This section determines the biaxial strain in the (001) plane at which Mg2Si (antifluorite) has a volume per atom of 19.70 Å³, to within 0.04 Å³, using LDA calculations in GPAW. Only a fixed set of settings could be run, namely -2.4, -1.6, -0.8 and 0 %.

The first run, at -0.8 %, gave 20.19 Å³.

The last result was too high, and because stretching a crystal usually gives it more volume, the following run used -1.6 %. It returned 19.94 Å³.

From a straight line through the previous two runs, I estimated about -2.37 %. The nearest setting available was -2.4 %, where the value came out as 19.69 Å³.

With this value inside the tolerance, I ended the search, having made three runs.